Here we go through 13 crystals of space group R-3m, calculating the density of one at a time with vdW-DF-cx in SIESTA, until one reaches 5.891 g/cm³ within 0.300 g/cm³. The known mean atomic mass of each candidate is given in the following table.

| candidate | mean atomic mass (u) |
|---|---|
| CaLi4CdSn2 | 52 |
| GaCuF4 | 35 |
| RuMo | 99 |
| TaNbC2 | 74 |
| TlCuF4 | 57 |
| SnTe2 | 125 |
| ScAlN2 | 25 |
| ScInN2 | 47 |
| InCuF4 | 42 |
| MgZnO2 | 30 |
| LiAg | 57 |
| MgHgSe2 | 96 |
| GaInTe2 | 110 |

In earlier results for crystals of space group R-3m, a higher mean atomic mass usually came with a higher density. The search makes use of this. Our first choice is TaNbC2, with a result of 11.146 g/cm³. This is too high, so we go to a crystal with a lower mean atomic mass: ScAlN2, whose mean atomic mass is 25 u. It gives 4.197 g/cm³. A straight line through the last two points reaches the target at a mean atomic mass near 37 u. The best match left is GaCuF4, with a mean atomic mass of 35 u, which gives 5.192 g/cm³. A straight line through the last two results puts the target at a mean atomic mass of about 42 u. Of the crystals left, InCuF4 comes nearest, at 42 u, and gives 5.609 g/cm³. This crystal is the one we were looking for.